At which pressure does the lattice parameter a of BaRuO3 (cubic perovskite) come to 3.9701 Å, within 0.0030 Å? This is determined here by calculations with PBEsol, carried out in the unnamed plane-wave code. Only the settings 0, 2, 4, 6 and 8 GPa were available for the runs.

A first calculation at 2 GPa returns 3.9570 Å. At this point the result is too low. It is known that pressure usually shortens the lattice parameters. This points the search toward 0 GPa, where the value is 3.9711 Å. This is within the tolerance of the target, so the search ends here.